## Selection by effective hole mass within sheets that contain sulfur

Among 16 sheets that contain sulfur, a crystal is sought whose effective hole mass lies within 0.100 mₑ of 3.081 mₑ. The effective hole mass is obtained candidate by candidate from LDA calculations in GPAW. The structures used here were relaxed beforehand with r2SCAN+D3(BJ).

Earlier calculations give the following values of the band gap for the candidates.

| candidate | form | band gap (eV) |
|---|---|---|
| ZrSeS | single layer | 0.7 |
| W2MoSeS5 | single layer | 1.7 |
| W3MoTeS7 | single layer | 1.6 |
| Zr2Se3S | 3 layers | 0.3 |
| Ga2SeS | 3 layers | 1.3 |
| ZnPS3 | 2 layers | 2.0 |
| HfPtSe2S2 | single layer | 0.5 |
| Ga4Se3S | 2 layers | 1.5 |
| GaInS2 | 3 layers | 0.9 |
| GaS | single layer | 2.4 |
| Sb6Te4Se4S | 2 layers | 0.4 |
| PtSnS4 | 2 layers | 0.9 |
| Hf3SeS5 | single layer | 1.0 |
| Hf3Se5S | single layer | 0.6 |
| Sn2SeS3 | 3 layers | 0.8 |
| HfS2 | 3 layers | 1.0 |

The choice among the candidates draws on earlier results for sheets that contain sulfur, in which those with a larger band gap mostly also have a larger effective hole mass.

The search started from W2MoSeS5, for which the calculated effective hole mass is 0.654 mₑ.

As the value is too low, the search moved to a larger band gap, taking GaS (2.4 eV). The outcome was 3.049 mₑ.

GaS meets the target with 3.049 mₑ, after two runs.